Finding the biaxial strain in the (001) plane that gives Si5Ge3 (Pmm2) the wanted density

Question: at which biaxial strain in the (001) plane does Si5Ge3 (Pmm2) reach a density of 3.398 g/cm³, to within 0.008 g/cm³? The answer comes from SevenNet-0 calculations run in SevenNet. Keep in mind that results exist only at 0, +1.5, +3 and +4.5 %.

We start at 0 %, which gives 3.457 g/cm³. So far the result is too high. We know that stretching a crystal usually lowers its density, so the search moves to +1.5 %. That run gives 3.404 g/cm³. This lands within the tolerance around the target of 3.398 g/cm³, so no further runs are needed.